You wanted to know at which biaxial strain in the (111) plane Mg3ZnTe4 (P-43m) has a volume per atom of 33.1 Å³, to within 0.1 Å³. I ran PBEsol in the unnamed plane-wave code at several settings to find out. Keep in mind that the calculations can only be done at 0, +1.5, +3 and +4.5 %.

The run at 0 % came first, with 32.0 Å³. With the current value too low, and given that stretching a crystal usually gives it more volume, the sensible next step was +1.5 %. It produced 32.5 Å³. A straight line through the last two runs reaches the target at about +3.3 %. The nearest setting available is +3 %, which gave 33.1 Å³. With that, the target of 33.1 Å³ is met within the tolerance, and the search is done.